Problem: which of the 8 crystals of space group I4mm that contain gallium has a product of resistivity and mean free path of 12.163 ×10⁻¹⁶ Ω m², to within 0.100 ×10⁻¹⁶ Ω m²? The product of resistivity and mean free path is calculated with r2SCAN in the unnamed code, one candidate at a time. From earlier calculations, the volumes per atom of the candidates are as follows.

```
candidate  volume per atom (Å³)
MgGa3Pt                    17.7
SrZn3Ga                    20.1
BaGa3Cu                    21.3
CaZn3Ga                    18.7
SrGa3Pt                    20.5
BaZn3Ga                    21.9
LaGa3Pt                    20.1
LaGa3Rh                    19.8
```

Earlier results suggest that, for crystals of space group I4mm that contain gallium, a larger volume per atom usually comes with a larger product of resistivity and mean free path, so we choose accordingly.

The first candidate is BaGa3Cu. Its product of resistivity and mean free path comes out at 13.211 ×10⁻¹⁶ Ω m². Too high. We therefore take SrZn3Ga, whose volume per atom is smaller (20.1 Å³), and obtain 12.108 ×10⁻¹⁶ Ω m². This is the crystal we were looking for, so the search ends here.